# Screening of crystals that contain tantalum by density

The aim is to find, among 14 crystals that contain tantalum, one with a density of 5.600 g/cm³ within 0.200 g/cm³. Candidates are calculated one after the other with MACE-MPA-0 in MACE.

Each candidate's mean atomic mass is known beforehand and is given here.

```
candidate           mean atomic mass (u)
Ta2Al3 (I4/mmm)                    88.57
TaSbO5 (Pmma)                      54.67
Na2TaNbO6 (P4/m)                   41.58
TiTaVWC2 (Pm)                      81.27
TaFePb2O6 (Pmma)                   74.72
Ta2Nb3N5 (Immm)                    71.07
TaNb5P6 (P-6)                      69.28
Ta2NbC3 (P-3m1)                    81.81
Ta6WC7 (C2/m)                      96.69
Ti2TaNbC4 (P4/mmm)                 52.20
Ba2ZrTaO6 (P4/mmm)                 64.28
ZrTaAlC (P-3m1)                    77.79
TaW3Si8 (Cmmm)                     79.76
ZrTaSi2Ge2 (C2)                    78.93
```

Since earlier results for crystals that contain tantalum mostly pair a higher mean atomic mass with a higher density, the candidates are chosen accordingly.

The first candidate is TiTaVWC2, with a density of 10.703 g/cm³. Above the target, the search moves to a lower mean atomic mass and takes Ti2TaNbC4 (52.20 u). This gives 8.070 g/cm³. This lies above the target. With its lower mean atomic mass of 41.58 u, Na2TaNbO6 is calculated next and gives 5.579 g/cm³. The crystal matches the target value 5.600 g/cm³ within the tolerance, which ends the search.